Which of 11 crystals that contain scandium has a formation energy of -0.615 eV/atom, within 0.100 eV/atom? To answer this, the formation energy is calculated with vdW-DF-C09 in SIESTA for one candidate after another.

From earlier calculations, the volume per atom is already known for each candidate. The values are as follows.

```
candidate           volume per atom (Å³)
LiScO2 (P6_3/mmc)                   12.5
Y3Sc3FeSb2 (Amm2)                   23.5
ScSb3Te5Se (Pm)                     30.9
LaYScAlO6 (R3)                      11.7
ScFeGe (P-62m)                      14.8
ScNbP2Cl2 (Pm)                      18.3
ScTaO4 (Pc)                         10.7
NaScTi2O6 (P4/mmm)                  11.0
ScAlBi2O6 (R3)                      13.2
Y2ScAlO6 (R-3)                      11.2
KScNb2O6 (I-42m)                    12.0
```

Among crystals that contain scandium, a larger volume per atom has mostly gone together with a higher formation energy in earlier results, and the search uses this to choose the next candidate. The search begins with Y2ScAlO6. Its formation energy is -3.735 eV/atom. The result is below the target. We therefore move to a crystal with a larger volume per atom, namely Y3Sc3FeSb2 (23.5 Å³), which gives -0.632 eV/atom. The result lies within the tolerance, which makes this the crystal the search set out to find.